The question is at which biaxial strain in the (0001) plane the band gap of SnS2 (R-3m) reaches 0.892 eV, within 0.020 eV. We answer it with rVV10 calculations in the unnamed code. For this question, only the settings -1.6, -0.8, 0, +0.8 and +1.6 % are open to us in the runs.

Run 1 is made at 0 %. Result: 0.981 eV. The value is above the target. A single run does not show the direction, so we try -1.6 % next and obtain 1.139 eV. A straight line through the last two runs reaches the target at about +0.90 %. The nearest available setting is +0.8 %, which gives 0.896 eV. This lies within the tolerance around the target of 0.892 eV, so the search ends after three runs.

The table that follows records each run in turn, in the order of execution.

```
strain (%)  band gap (eV)
0                   0.981
-1.6                1.139
0.8                 0.896
```